Using RPBE in Quantum ESPRESSO 7.5, we searched for the pressure at which the mean nearest-neighbour distance of MoSi2 (I4/mmm) equalled 2.589 Å within 0.001 Å. Runs could be carried out only at 0, 2.5, 5 and 7.5 GPa, so the search was restricted to these settings.

We began at 5 GPa and obtained 2.596 Å. At this stage the value was too high. It is known that pressure usually brings the atoms closer together. The search therefore continued with 7.5 GPa, and the result was 2.589 Å. The value was within the tolerance of the target, which ended the search.